At what biaxial strain in the plane normal to [110] does the pressure of Pt (fcc) reach -5.2 GPa, to within 0.1 GPa? In this example we answer that question with r2SCAN calculations in the unnamed code. You cannot pick any setting you like, though. A run can be carried out at -0.94, -0.17, +2.39, +2.49 and +4.02 % only.

We begin at +4.02 %, which gives -9.2 GPa. With the value currently too low, we can use the fact that stretching a crystal lowers the pressure in it. This points us to +2.49 %, which gives -5.5 GPa. A linear estimate from the last two runs points to about +2.37 %. The nearest setting we can use is +2.39 %, and it gives -5.2 GPa. The result is close enough to the target value of -5.2 GPa, so no further runs are needed.